Using SevenNet at the SevenNet-0 level, we looked for a crystal among 10 crystals of space group I-42d that contain sulfur whose volume per atom is 22.753 Å³, within 0.200 Å³, one calculation at a time. For all candidates the mean atomic mass is already available:

\begin{tabular}{lr}
\hline
candidate & mean atomic mass (u) \\
\hline
LiGaS2 & 35.20 \\
ScCuS2 & 43.16 \\
AgGaS2 & 60.43 \\
GeS2 & 45.58 \\
MnCdS2 & 57.87 \\
CuInS2 & 60.62 \\
SnS2 & 60.94 \\
InAgS2 & 71.70 \\
SiS2 & 30.74 \\
ZnBeS2 & 34.63 \\
\hline
\end{tabular}

Going by earlier results for crystals of space group I-42d that contain sulfur, candidates with a higher mean atomic mass should mostly have a larger volume per atom, so the choice is made on that basis.

1. First up is GeS2: its volume per atom comes out at 25.075 Å³.
2. The result is above the target, so we moved to LiGaS2, whose mean atomic mass is lower at 35.20 u. It gives 20.454 Å³.
3. A linear estimate from the last two points suggests a mean atomic mass near 40.36 u. The closest remaining candidate is ScCuS2, at 43.16 u, giving 21.401 Å³.

The closest result was 21.401 Å³, obtained for ScCuS2. That is not close enough, as the results and the guiding rule indicate a mean atomic mass between 43.16 u and 45.58 u, and no candidate left untried lies in that range. The search therefore closes without a result.